Which of 14 crystals of space group P4/mmm has a bulk modulus of 34.5 GPa, within 8.0 GPa? The bulk modulus is calculated with PET-OMat-S in UPET, one candidate at a time.

The table below lists the volume per atom of every candidate, taken from earlier calculations.

| candidate | volume per atom (Å³) |
|---|---|
| Al9CuAg2 | 16.28 |
| Na2AgN | 24.05 |
| Ti6PdPt | 16.14 |
| CoAu | 14.57 |
| ZrVSe4 | 22.10 |
| Sr2FeOsO6 | 12.61 |
| Mn4Al5Ni | 13.01 |
| Co2NiPd | 12.10 |
| Al3Co2Ir | 12.35 |
| Sc5NiAg4 | 19.38 |
| Ti2Ru3W | 14.72 |
| CsCu4As3 | 21.05 |
| Mg6Zn2CN | 16.39 |
| NbWC2 | 10.93 |

Earlier results for crystals of space group P4/mmm show that those with a larger volume per atom mostly have a lower bulk modulus, and this guides the choice.

The first candidate is Ti6PdPt, with a bulk modulus of 126.2 GPa. The result is too high, so the search moves to a larger volume per atom. For CsCu4As3, with 21.05 Å³, the value is 37.2 GPa. That is within the tolerance, so this crystal is the answer, found after two runs.